Which of these 10 crystals of two elements has a volume per atom of 10.7 Å³, within 0.9 Å³? We calculate the volume per atom with WC in GPAW, one candidate at a time. The mean atomic mass of all candidates is known beforehand and is given in the table.

```
candidate    structure  mean atomic mass (u)
ScB2            P6/mmm                  22.2
GaAs       zinc blende                  72.3
SnAs         rock salt                  96.8
InSb       zinc blende                 118.3
CdTe          wurtzite                 120.0
AlN        zinc blende                  20.5
CoAg         CsCl type                  83.4
CaF2          fluorite                  26.0
AuPd3       Cu3Au type                 129.1
MnCu3       Cu3Au type                  61.4
```

The search is guided by a trend seen in earlier results for crystals of two elements, where a higher mean atomic mass mostly goes with a larger volume per atom. We start with GaAs. Its volume per atom is 23.0 Å³. The result is above the target, so the next candidate should have a lower mean atomic mass. We take AlN, whose mean atomic mass is 20.5 u, and get 10.5 Å³. This result agrees with 10.7 Å³ within the tolerance, and the search ends with this crystal after two runs.